One at a time, 13 crystals that contain sulfur are calculated with PET-MAD-S 1.6+D3(BJ) in UPET until one gives a bulk modulus of 67.40 GPa within 2.00 GPa. For each candidate, the mean nearest-neighbour distance from earlier calculations is shown below.

```json
[
  {"candidate": "Be3CdSeS3", "structure": "P3m1", "mean nearest-neighbour distance (Å)": 2.140},
  {"candidate": "ZnHgS2", "structure": "P-4m2", "mean nearest-neighbour distance (Å)": 2.390},
  {"candidate": "Pt3SnS8", "structure": "P-3m1", "mean nearest-neighbour distance (Å)": 2.404},
  {"candidate": "InS", "structure": "Pnnm", "mean nearest-neighbour distance (Å)": 2.517},
  {"candidate": "In4Se3S", "structure": "Pmn2_1", "mean nearest-neighbour distance (Å)": 2.598},
  {"candidate": "AlGaAg2S4", "structure": "I-4", "mean nearest-neighbour distance (Å)": 2.329},
  {"candidate": "Al4Te2SeS", "structure": "P3", "mean nearest-neighbour distance (Å)": 2.498},
  {"candidate": "Bi6Te3Se4S2", "structure": "C2/m", "mean nearest-neighbour distance (Å)": 2.870},
  {"candidate": "Al2CS", "structure": "P3m1", "mean nearest-neighbour distance (Å)": 2.026},
  {"candidate": "LiGaS2", "structure": "I-42d", "mean nearest-neighbour distance (Å)": 2.308},
  {"candidate": "MoS2", "structure": "R3m", "mean nearest-neighbour distance (Å)": 2.404},
  {"candidate": "AlCuSeS", "structure": "Cc", "mean nearest-neighbour distance (Å)": 2.292},
  {"candidate": "Sn4Se3S5", "structure": "P3m1", "mean nearest-neighbour distance (Å)": 2.620}
]
```

The choice of candidates relies on a trend from earlier results for crystals that contain sulfur: a larger mean nearest-neighbour distance mostly goes with a lower bulk modulus.

Starting with AlCuSeS yields 77.99 GPa. Since the value is too high, Pt3SnS8 is tried next, having a larger mean nearest-neighbour distance of 2.404 Å. It yields 48.94 GPa. The linear estimate for mean nearest-neighbour distance is about 2.333 Å. Of the remaining candidates, AlGaAg2S4 (2.329 Å) is nearest and returns 65.43 GPa. The result matches the target of 67.40 GPa, so this crystal is the one sought.